In this example, the question is which of 14 crystals of three elements has a bulk modulus of 175.7 GPa, within 8.0 GPa. We calculate the bulk modulus for one candidate at a time, using PET-MAD-S 1.6 in UPET 0.3.1.

Before we start, let's look at the mean nearest-neighbour distance of each candidate, as found in earlier calculations.

| candidate | mean nearest-neighbour distance (Å) |
|---|---|
| Ga5AsN4 (I-4m2) | 2.005 |
| Y4GaSb (R-3m) | 3.016 |
| Al6Cu3Pt (Pm) | 2.463 |
| MgZnSe2 (Pmc2_1) | 2.487 |
| MgZnSe2 (R-3m) | 2.687 |
| Ta6CN2 (P312) | 2.161 |
| YGaN2 (P4/mmm) | 2.317 |
| WMoB4 (R3m) | 1.940 |
| CsRbH2 (R-3m) | 3.045 |
| Sc2PBr (P4/mmm) | 2.894 |
| Li3SbTe4 (Cmmm) | 2.991 |
| PtIrMo6 (P-4m2) | 2.550 |
| Sr3SeS2 (P-3m1) | 3.050 |
| AlMo6Sn (Pm-3) | 2.527 |

Among crystals of three elements, those with a larger mean nearest-neighbour distance have mostly shown a lower bulk modulus in earlier results. That rule guides the choice here.

Starting with MgZnSe2 (Pmc2_1), the calculation yields 53.5 GPa. That falls short, so the next candidate is WMoB4, with a smaller mean nearest-neighbour distance of 1.940 Å. Its result is 254.9 GPa. From the last two results, a linear estimate points to a mean nearest-neighbour distance of roughly 2.155 Å. We try Ta6CN2, whose mean nearest-neighbour distance of 2.161 Å is nearest, and obtain 244.6 GPa. That is too high, so next is a crystal with a larger mean nearest-neighbour distance: Al6Cu3Pt, at 2.463 Å. It gives 120.5 GPa. A straight line through the last two results puts the target at a mean nearest-neighbour distance of about 2.329 Å. Among the crystals left, YGaN2 comes nearest (2.317 Å), and it gives 178.7 GPa. That value is close enough to the target of 175.7 GPa, and this crystal is the one the search was after. It took five runs.